The target is a minimum direct gap of 2.4 eV, within 0.2 eV, among 10 crystals that contain magnesium. Calculations with PBEsol0 in VASP were done for one candidate at a time. Prior to the calculations reported here, each structure was relaxed with PBE.

The mean atomic mass was already available for all the candidates and is listed below.

```
candidate         structure  mean atomic mass (u)
MgSiO3                 C2/c                 20.08
Mg2VInO6                 Cc                 31.04
MgSnO3     cubic perovskite                 38.20
YMg2VO6                  Cc                 28.45
Mg2SiGeO6                R3                 24.53
MgZn5O6               P-3m1                 37.27
Mg2ScTaO6             Fm-3m                 37.05
MgCdSe2                P3m1                 73.66
MgTe2                  Pa-3                 93.17
MgZnSe2                P3m1                 61.91
```

The choice of candidates was guided by earlier results for crystals that contain magnesium, in which a higher mean atomic mass is mostly accompanied by a smaller minimum direct gap.

I began with MgZnSe2, which gives 3.2 eV. Since the result is too high, I moved to MgCdSe2, whose mean atomic mass is higher at 73.66 u, and this gives 2.8 eV. A linear estimate based on the last two results suggests a mean atomic mass of about 85.41 u. Of the remaining crystals, MgTe2 (93.17 u) lies nearest to this, and its result is 2.5 eV. This is within the tolerance, so this crystal is the one that was being looked for.